**Finding the pressure at which CdSnO2 (P4mm) reaches a set volume per atom**

Sought is the pressure that brings the volume per atom of CdSnO2 (P4mm) to 16.181 Å³, to within 0.050 Å³, as calculated with r2SCAN+rVV10 in VASP 6.6.1. Results can be obtained for 0, 1, 2 and 3 GPa, and for no other settings.

The first run, at 0 GPa, gives 16.601 Å³. So far the result is too high, and pressure lowers the volume per atom. This points to 2 GPa as the next setting. It gives 15.814 Å³. The straight line through the last two points meets the target near 1.1 GPa. Next, then, is 1 GPa, with 16.168 Å³. This is within the tolerance, so the search ends here.